The task was to set the strain along [0001] under uniaxial stress so that HfNbO4 (R-3m) had a density of states near the Fermi level of 0.887 states/eV per atom, within 0.007 states/eV per atom. Calculations with r2SCAN in VASP 6.6.1 answered it. The answer had to come from runs at 0, +1.2, +2.4 and +3.6 %. Those were the only settings allowed.

We started at 0 %. The result was 0.978 states/eV per atom. The first run sat at the edge of the available settings, and its value came out too high. That left one side to search. +1.2 % came next and gave 0.938 states/eV per atom. From the last two runs, a straight line gave about +2.7 %. We took +2.4 %, the closest available. It gave 0.892 states/eV per atom. The result was close enough to the target of 0.887 states/eV per atom. The search ended after three runs.

The table shows each run in turn, from the first to the last.

| strain (%) | DOS within 0.2 eV of the Fermi level (states/eV per atom) |
|---|---|
| 0 | 0.978 |
| 1.2 | 0.938 |
| 2.4 | 0.892 |